**A screen of crystals of four elements by effective hole mass**

To find a crystal with an effective hole mass of 0.372 mₑ within 0.060 mₑ among 10 crystals of four elements, candidates are calculated one after another with LDA in SIESTA.

For each candidate, the band gap is known from earlier calculations and appears in the following table.

```
candidate   structure  band gap (eV)
HfSi2GeO8         P-1           2.56
Sr2VAlO6        Fm-3m           1.27
LiIn3P2Te2      P-4m2           0.76
Mg2CdHg2S5      I-4m2           1.03
SrMo2PbO8         I-4           2.62
Li2MgNb2O7     I4/mmm           1.38
Sc2AlInN4        P3m1           1.96
RbNaPb2Br6     P4/mmm           1.24
ZnCdHgS3         P3m1           0.62
MgCd2Se2S        P2_1           1.49
```

Among crystals of four elements, a larger band gap mostly goes with a larger effective hole mass, according to earlier results. The search uses this trend to pick the next candidate.

For Sr2VAlO6, the first candidate, the result is 1.030 mₑ.

A value that is too high calls for a smaller band gap, so ZnCdHgS3, whose band gap is 0.62 eV, is calculated next, giving 0.203 mₑ.

A linear estimate from the last two results places the target near a band gap of 0.75 eV. The closest remaining candidate is LiIn3P2Te2 (0.76 eV), which yields 0.222 mₑ.

Since the result falls short of the target, the next choice is Mg2CdHg2S5, whose band gap of 1.03 eV is larger. It yields 0.358 mₑ.

The search therefore ends here, with this crystal as the one sought.